The aim is to find the biaxial strain in the (0001) plane at which the density of TiTaC2 (R-3m) reaches 9.96 g/cm³, within 0.01 g/cm³. Calculations with PBEsol in VASP are used to answer this. Runs can be carried out at -0.5, 0, +0.5 and +1 %, and at no other settings.

At +1 %, the initial calculation yields 9.90 g/cm³.
As the result is too low and stretching a crystal usually lowers its density, the search moves to +0.5 %. That run gives 9.96 g/cm³.
Since the target of 9.96 g/cm³ is met within the tolerance, the search stops here.